### Finding the thickness of a film with (110) faces that gives In2Ge (antifluorite) a chosen surface energy

This page records a search for the thickness of a film with (110) faces at which the surface energy of In2Ge (antifluorite) comes to 0.398 J/m², with a tolerance of 0.001 J/m². All runs use r2SCAN in VASP 6.6.1. The runs are restricted to 4.8, 7.2, 9.5 and 11.9 Å. No other settings can be used.

A first calculation at 4.8 Å yields 0.512 J/m². With the first run at the end of the available range and its result too high, the search can only move one way. Next is 7.2 Å, which gives 0.410 J/m². The direction was right but the step too short. A run further on, at 11.9 Å, gives 0.398 J/m². The result lies within the tolerance, which ends the search after three runs.

For reference, all runs are set out here in chronological order.

| thickness (Å) | surface energy (J/m²) |
|---|---|
| 4.8 | 0.512 |
| 7.2 | 0.410 |
| 11.9 | 0.398 |